### The pressure that brings Cu3Pt (Cu3Au type) to a chosen lattice parameter a

The goal is to find the pressure at which the lattice parameter a of Cu3Pt (Cu3Au type) comes to 3.6762 Å, give or take 0.0030 Å. The tool for this is MACE-MPA-0, run in MACE. Runs were possible at a fixed set of values, namely 0, 2.5, 5 and 7.5 GPa.

At 0 GPa, the first calculation yields 3.7306 Å. A known effect guides the next step: pressure usually shortens the lattice parameters. The value so far is too high. So the search moves to 2.5 GPa. That run gives 3.7114 Å. Following a straight line through the last two points leads to about 7.1 GPa. The nearest setting on offer is 7.5 GPa, and it yields 3.6774 Å. The value falls within the tolerance. With three runs, the search is complete.